# Finding the biaxial strain in the (0001) plane that gives MoP (WC type) a chosen Fermi velocity

Let me now determine at which biaxial strain in the (0001) plane the Fermi velocity of MoP (WC type) equals 6.832 ×10⁵ m/s to within 0.030 ×10⁵ m/s. I calculate it with LDA, running CP2K 2026.2. Runs are possible at -2.25, -1.5, -0.75 and 0 %, and at no other settings.

Starting at 0 %, I find 6.477 ×10⁵ m/s. My first run used a setting at one end of the range, and the value came out too low. That leaves settings on one side only, so I try -1.5 % next, which gives 6.845 ×10⁵ m/s. That meets the target 6.832 ×10⁵ m/s within the tolerance, and I stop.